Screening crystals of space group C2/m for a target maximum zone-centre phonon frequency without LO shift

We have 16 crystals of space group C2/m and want one whose maximum zone-centre phonon frequency without LO shift is 157.3 cm⁻¹, give or take 20.0 cm⁻¹. The maximum zone-centre phonon frequency without LO shift is calculated with UPET 0.3.1 at the PET-OMAD-S level, one crystal at a time.

From earlier calculations we already know the bulk modulus of each candidate:

```
candidate,bulk modulus (GPa)
AlCuAg,117.0
WAs2,149.1
Hf3Ti2MoN6,272.3
NbMo3N4,326.9
HfNb2C3,260.6
Pb10SeS9,52.9
Ge3SnSe4,53.1
AgAuPd6Sn4,137.2
Cd2Pb3Te5,44.5
TaV2MoC4,293.8
Sc2AlGaN4,225.6
Na6ZnGe2,19.1
Sn4Te2SeS,48.6
Hf3Ti4N7,259.9
Sc4GaN5,197.8
TaAs2,134.6
```

In earlier results for crystals of space group C2/m, the bulk modulus and the maximum zone-centre phonon frequency without LO shift mostly rise together, with a higher bulk modulus going with a higher maximum zone-centre phonon frequency without LO shift. This tells us which candidate to pick.

1. Our first calculation is for TaV2MoC4, and it gives 721.9 cm⁻¹.
2. Since the value is too high, we look for a lower bulk modulus. Cd2Pb3Te5 has 44.5 GPa, and its result is 112.1 cm⁻¹.
3. Fitting a straight line to the last two results, we expect the target near a bulk modulus of 63.0 GPa. We try Ge3SnSe4, the nearest remaining candidate at 53.1 GPa, and get 161.9 cm⁻¹.

The result is near enough to 157.3 cm⁻¹, and this crystal is the one we wanted.